The goal is a crystal with a band gap of 1.358 eV, within 0.200 eV, from a pool of 16 crystals of space group P3m1. Calculations with HSEsol, run in VASP, check the candidates one by one. All geometries had first been relaxed with PBE, a different method from the one used here. The mean atomic masses of all candidates are known from the start:

| candidate | mean atomic mass (u) |
|---|---|
| ZnHg2Te2S | 126 |
| HgSnPN | 91 |
| HgCdSe2 | 118 |
| AlGa2N3 | 35 |
| Sc2CS | 33 |
| HgZnTe2 | 130 |
| MnGeN2 | 39 |
| LaLu2ScO6 | 63 |
| Y3GaN4 | 49 |
| Mg2SeS | 40 |
| Al2InP3 | 44 |
| YScO3 | 36 |
| Ga3As2P | 65 |
| AlGaBN3 | 25 |
| ZnPb2Te2S | 128 |
| In3BN4 | 51 |

Among crystals of space group P3m1, a higher mean atomic mass has mostly gone with a smaller band gap in earlier results, and the search uses this to pick candidates.

1. The first candidate is HgZnTe2, with a band gap of 0.515 eV.
2. The result is too low. Aiming higher, we pick a candidate with a lower mean atomic mass, namely HgCdSe2 with 118 u, and obtain 0.395 eV.
3. Against the rule of thumb, HgCdSe2 takes us further from the target. The mean atomic mass is evidently not the only thing that counts, and the search continues. Since the result is too low, the search turns to Ga3As2P, whose mean atomic mass is lower at 65 u. Its result is 1.288 eV.

This is the crystal the search was looking for, found after three runs.